Among 9 crystals that contain arsenic, we look for a band gap of 1.35 eV within 0.03 eV. Candidates are run one after another with G0W0@HSE06 in VASP. Structural relaxation was done separately, with r2SCAN. For guidance, the known mean atomic mass of every candidate is listed here.

```
candidate	structure	mean atomic mass (u)
Ga2BAs2P	Imm2	55.2
Li9SbAs2	Immm	27.8
ZnSnAs2	P-4m2	83.5
Ga2InAs2P	Imm2	72.5
Al3SbAs2	I-4m2	58.8
B3SbAsP	Cm	43.3
B6AsP5	Cm	24.6
Li3As	Fm-3m	23.9
AlHgAsSe	R3m	95.4
```

Among crystals that contain arsenic, a higher mean atomic mass has mostly gone with a smaller band gap in earlier results, and the search uses this as a guide.

First up is Al3SbAs2: 2.06 eV.

Too high. Moving to a higher mean atomic mass, we try AlHgAsSe (95.4 u) and get 1.33 eV.

This crystal is the one sought, so the search ends after two runs.